### The biaxial strain in the (001) plane at which AlIn5As4P2 (Pm) reaches a chosen mean nearest-neighbour distance

The target is a mean nearest-neighbour distance of 2.545 Å for AlIn5As4P2 (Pm), with a tolerance of 0.001 Å, and the setting to be varied is the biaxial strain in the (001) plane. The calculations are done with PET-MAD-S 1.6 in UPET 0.3.1. Runs can be carried out only at -2.4, -1.6, -0.8 and 0 %, so the answer has to be found among these settings.

As a starting point, a run at −0.8 % yields 2.536 Å.

So far the value is too low. Since stretching a crystal usually moves its atoms apart, the next setting should lie on the side that corrects this, and 0 % was chosen. It gave 2.545 Å.

With this result the target of 2.545 Å is met within the tolerance, and the search ends.